The question here is which thickness of a film with (010) faces brings the band gap of Ge2TeS (Cm) to 1.047 eV within 0.009 eV, and we address it with PBE in GPAW 26.7.0. Only the settings 4, 8.1, 12.1 and 16.1 Å were available for the calculations, and any answer must be drawn from them.

We begin at 16.1 Å, which yields 0.870 eV. With the first run at a limit of the range and its value too low, the search could move in one direction only. It turned next to 8.1 Å, and the result was 0.952 eV. The last step went the right way but not far enough, so the next run is at 4 Å, further on. It gives 1.049 eV. At 4 Å, the value of 1.049 eV satisfies the target of 1.047 eV, which completes the search in three runs.